Search over strain along [1-100] under uniaxial stress for a chosen volume per atom of GePb2C (P6_3mc)

The volume per atom of GePb2C (P6_3mc) depends on the strain along [1-100] under uniaxial stress. The aim is a value of 25.202 Å³, within 0.010 Å³. The runs use MACE-MPA-0 in MACE 0.3.16. Calculations are available only at 0, +1.2, +2.4 and +3.6 %.

Run 1 is at +3.6 % and gives 25.284 Å³. A result that is too high calls for a change of setting. The change is chosen because stretching a crystal usually gives it more volume. +2.4 % is taken next. It yields 25.199 Å³.

This is within the tolerance. The search ends here. An exact value of 25.202 Å³ corresponds to about +2.44 %, by interpolation between the runs.